Tuning the elastic constant C44 of Al (fcc) by pressure

We searched for the pressure that brought the elastic constant C44 of Al (fcc) to 45 GPa, to within 1 GPa, using PBEsol calculations in VASP. Only a fixed set of settings was available for the simulations: 0, 2.5, 5 and 10 GPa.

A first calculation at 0 GPa yielded 40 GPa. The first run had used the setting at one end of the range, and its value came out too low. That left only settings on one side, so the next run used 5 GPa, which gave 52 GPa. According to a linear estimate from the last two points, the target lay at about 2.1 GPa. The run at 2.5 GPa, the nearest setting, gave 46 GPa. This matched 45 GPa closely enough, and the search was complete.

The table that follows records all the runs in the order they took place.

| pressure (GPa) | C44 (GPa) |
|---|---|
| 0 | 40 |
| 5 | 52 |
| 2.5 | 46 |